Adjustment of share of Se replaced by Te to set the lattice parameter a of InCuSeS (P1)

The share of Se replaced by Te at which InCuSeS (P1) has a lattice parameter a of 6.9608 Å (tolerance 0.0100 Å) is determined from a series of PBEsol calculations with the unnamed code. Calculations are available only at 0, 25, 50, 75 and 100 %.

At 75 %, the calculation yields 7.0588 Å. The result lies above the target. To find out which way the value moves, a run at 25 % is made, giving 6.9367 Å. The target is bracketed by the runs at 25 % and 75 %. A run at 50 %, in between, yields 7.0049 Å. Neither 25 % nor 50 % gives a result within the tolerance, although the target 6.9608 Å lies between their results and no setting lies between them. The better of the two is 25 %, at 6.9367 Å. The linear estimate for the target is about 34 %.